## Finding the biaxial strain in the (001) plane at which Au (fcc) reaches a target volume per atom

The volume per atom of Au (fcc) should come to 18.27 Å³, within 0.01 Å³. Calculations in SevenNet with SevenNet-0 show at which biaxial strain in the (001) plane this happens. Runs are possible only at 0, +1.5, +3 and +4.5 %.

A run at +4.5 % opens the search with 18.34 Å³. With the value too high, the search turns to +1.5 %, because stretching a crystal usually gives it more volume. The run gives 18.20 Å³. A linear estimate places the target at about +3.0 %. Since +3 % is the nearest available setting, the next run uses it and gives 18.26 Å³. The value falls within the tolerance. No further run is needed.

The table below lists all runs in the order in which they were made.

\begin{tabular}{lr}
\hline
strain (\%) & volume per atom (Å³) \\
\hline
4.5 & 18.34 \\
1.5 & 18.20 \\
3 & 18.26 \\
\hline
\end{tabular}